**How the formation energy of Mo2SbS2 (P2_1/m) responds to share of Mo replaced by Re**

At which share of Mo replaced by Re does Mo2SbS2 (P2_1/m) have a formation energy of −0.1128 eV/atom, to within 0.0200 eV/atom? We address this with PBE calculations in VASP. Only the settings 0, 25, 50, 75 and 100 % were available for the runs.

We begin at 25 %. The result is −0.4434 eV/atom. The value is too low. A single run cannot show the trend, so we also run at 75 %. That gives −0.2339 eV/atom. Moving further in the same direction, we run at 100 %. It returns −0.1069 eV/atom. This value meets the target of −0.1128 eV/atom within the tolerance. The search is complete. By interpolation, the setting for exactly −0.1128 eV/atom is about 98.8 %.